For LaInO3 (Pnma), the minimum direct gap depends on biaxial strain in the (001) plane. The aim is a value of 2.612 eV, within 0.010 eV. The calculations are done with PBEsol+D3 in SIESTA 5.4.2. The structures came from an earlier relaxation. That relaxation used PBE. The settings at which a calculation may be performed are restricted to -1, 0, +1 and +2 %.

A first calculation at +2 % gives 2.493 eV.
The first run used a setting at one end of the range. Its result was too low. Only settings on one side remain. The next run uses +1 %. It gives 2.570 eV.
A linear estimate puts the target near +0.5 %. The nearest setting available is 0 %. There the result is 2.640 eV.
No setting meets the target of 2.612 eV. The target lies between the results for 0 % and +1 %. These two settings are neighbours. Neither result is within the tolerance. The closest is 0 %, at 2.640 eV. A straight line between the two results reaches 2.612 eV at about +0.4 %.